I used MACE-MPA-0 in MACE to find which of 10 point defects in crystals that contain barium reaches a substitution energy of 2.59 eV. The tolerance was 0.10 eV, and each run covered one candidate. Earlier calculations give the change in volume per atom of each candidate. Here they are:

| candidate | crystal structure | defect | change in volume (%) |
|---|---|---|---|
| BaGaCuP2 | I-4m2 | Ge-doped, cell of 25 atoms | 1.10 |
| Ba2ZrO4 | I4/mmm | Sr-doped, cell of 35 atoms | -0.82 |
| BaZnSbF | P4/nmm | In-doped, cell of 32 atoms | 1.00 |
| BaAl2O4 | P6_322 | P-doped, cell of 42 atoms | 5.86 |
| BaPtSi | P2_13 | Fe-doped, cell of 24 atoms | -0.70 |
| BaSn3S4 | Pm | In-doped, cell of 32 atoms | -0.55 |
| Ba3HfTi2O9 | Pmm2 | Cl-doped, cell of 30 atoms | 5.93 |
| Ba3SnO | Pm-3m | S-doped, cell of 40 atoms | 3.62 |
| BaSrNb2O6 | Fm-3m | N-doped, cell of 30 atoms | -0.06 |
| BaLi4Se2I2 | P4/mmm | Bi-doped, cell of 36 atoms | 0.64 |

Earlier results for point defects in crystals that contain barium show that those with a larger change in volume per atom mostly have a higher substitution energy. I used that to choose among the candidates.

Bi-doped BaLi4Se2I2 came first. Its substitution energy is 3.11 eV. Too high, so I picked N-doped BaSrNb2O6, whose change in volume per atom is smaller at -0.06 %. Its result is 2.66 eV. This is the one. The search among the crystals stops here.